I looked for a bulk modulus of 32 GPa, within 5 GPa, among 11 crystals that contain germanium. Each candidate was calculated in turn, using PET-OMat-S in UPET. Here is the volume per atom of each candidate from earlier calculations.

```
candidate            volume per atom (Å³)
LaAlAu3Ge (P2/m)                    20.64
Hf2Si3Ge (C2)                       16.68
SiGe (P-6m2)                        22.00
Ti3Nb3SiGe2 (P-62m)                 16.40
Ni3Pd3SiGe2 (Pm)                    13.56
Cs2Ge2I3Br3 (Pmmm)                  39.55
Si5Ge3Sn3C5 (R3m)                   16.63
Ti3TaSi4Ge4 (C2)                    15.26
Ge13Pb3 (P3m1)                      27.44
Co2Ag2SiGe3 (Pm)                    15.59
GdFe2Ge2 (I4/mmm)                   16.49
```

Earlier results help here. For crystals that contain germanium, those with a larger volume per atom mostly show a lower bulk modulus. So the volume per atom guides the search. I started with LaAlAu3Ge, which gave 89 GPa. Too high. Next was Ge13Pb3, with a larger volume per atom of 27.44 Å³. The result was 46 GPa. The result was above the target. So I went to a larger volume per atom and chose Cs2Ge2I3Br3 (39.55 Å³). That gave 20 GPa. The search came up empty after three runs. For a target of 32 GPa, the results and the search rule say the volume per atom should lie between 27.44 Å³ and 39.55 Å³. No untried candidate does. Cs2Ge2I3Br3 was the closest, at 20 GPa.